Which of 15 crystals that contain zirconium has a minimum direct gap of 6.19 eV, within 0.20 eV? To answer this, we calculate the minimum direct gap with HSE06@PBE in GPAW, one candidate at a time. The crystal structures were relaxed beforehand with PBEsol, a different method from the one used for these values.

The following table lists the candidates together with their mean atomic mass, which is already known.

```
candidate,mean atomic mass (u)
ZrHf3S8 (P-42m),74
CaZr2PbO6 (P4mm),53
BaSrZrPbO6 (F-43m),62
ZrZn2SiO6 (R3),35
Zr2HfSiO8 (I-4),43
SrMgZrHfO6 (Pmm2),48
BaZrAl2O6 (Imm2),38
BaZrHfPbO6 (I-4),71
ZrPtSi (half-Heusler),105
ZrGePbO6 (P2),52
ZrHfS4 (I-4m2),66
MgZrN2 (Ima2),36
Zr2SiGeO8 (P3),34
Sr3Zr2HfO9 (Cmmm),51
SrZrHfPbO6 (F-43m),66
```

Earlier results for crystals that contain zirconium show that those with a higher mean atomic mass mostly have a smaller minimum direct gap, and this guides the choice of candidates.

1. Our first choice is ZrHfS4, and its minimum direct gap turns out to be 1.68 eV.
2. Below the target: a lower mean atomic mass is needed, and ZrZn2SiO6, at 35 u, gives 5.42 eV.
3. That is too low, so the next candidate should have a lower mean atomic mass: Zr2SiGeO8, at 34 u. It gives 6.30 eV.

With this result the search ends: this crystal is the one that was looked for.